Calculations with SevenNet-l3i5 in SevenNet are used to locate the share of P replaced by As at which the mean nearest-neighbour distance of BeSiP2 (R3m) reaches 2.2796 Å to within 0.0040 Å. Runs are limited to 0, 25, 75 and 100 %, and no intermediate settings are available.

We begin at 75 %, which gives 2.2667 Å. Because this is below the target and one run cannot show the trend, a second run at 100 % is needed. It yields 2.2892 Å. The settings 75 % and 100 % are neighbours, and their results bracket the target of 2.2796 Å. Neither result is within the tolerance, so no setting satisfies the search. The best available is 100 %, which gives 2.2892 Å, while a linear estimate places the target at about 89 %.